Tuning the volume per atom of ZrTa4C5 (R-3m): a search over biaxial strain in the (0001) plane

Runs with PET-OMAD-S in UPET 0.3.1 are used to determine the biaxial strain in the (0001) plane at which ZrTa4C5 (R-3m) has a volume per atom of 11.084 Å³, within 0.040 Å³. Results can only be obtained for -3, -1.5, 0, +1.5 and +3 %.

Starting at 0 %, the result is 11.238 Å³. At this stage the result is too high. It is known that stretching a crystal usually gives it more volume, so the search moved to −1.5 %, which gave 11.060 Å³. This lies within the tolerance, so the search ends here.